This section determines, by PBE calculations in GPAW, the biaxial strain in the (001) plane for which the mean nearest-neighbour distance of Ge2Sb2Te3Se2 (Cm) is 2.6971 Å, within 0.0010 Å. The setting can take only the values 0, +1.5, +3 and +4.5 %, and no others are available for calculation.

The search begins at 0 %, where the result is 2.7237 Å. At the limit of the range the value obtained was higher than required. The search therefore moves inward to +1.5 %, for which the calculation gives 2.7167 Å. A straight line through the last two runs reaches the target at about +5.7 %. The nearest available setting, +4.5 %, gives 2.6974 Å. This satisfies the tolerance. In total the search comprised three runs.